# Finding the share of Se replaced by S that gives PbSe (single layer) a chosen band gap

The task is to find the share of Se replaced by S at which the band gap of PbSe (single layer) reaches 2.02 eV, within 0.02 eV. Calculations with r2SCAN in GPAW answer it. The search is limited to 0, 37.5, 50, 87.5 and 100 %. Runs cannot be made at any other setting.

The opening run uses 0 %. It yields 1.67 eV.

The first run used the setting at one end of the range. Its value was too low. Only settings on one side remain. The next run uses 50 %. It gives 1.83 eV.

The last step closed part of the gap. Going further, to 87.5 %, gives 2.02 eV.

This is within the tolerance. The search ends.

The following table gathers every run from the text. Each appears in the order it was made.

| share replaced (%) | band gap (eV) |
|---|---|
| 0 | 1.67 |
| 50 | 1.83 |
| 87.5 | 2.02 |